My question here is simple: what pressure brings the c-axis lattice thermal conductivity at 300 K of KLiSe (P4/nmm) to 3.5 W/(m K), give or take 0.1 W/(m K)? To find out, I ran PET-OMat-S+D3(BJ) calculations in UPET 0.3.1. I could only run the calculations at 0, 1.5, 3 and 4.5 GPa, so the answer has to come from those settings.

At 0 GPa, the result is 2.7 W/(m K). Because I had started at an extreme setting and fallen short, there was only one direction left to go. I moved to 3 GPa and obtained 4.1 W/(m K).

The linear estimate from the last two runs is about 1.7 GPa. The nearest setting I can use is 1.5 GPa, which gives 3.5 W/(m K). That result lies within the tolerance, so three runs were all it took.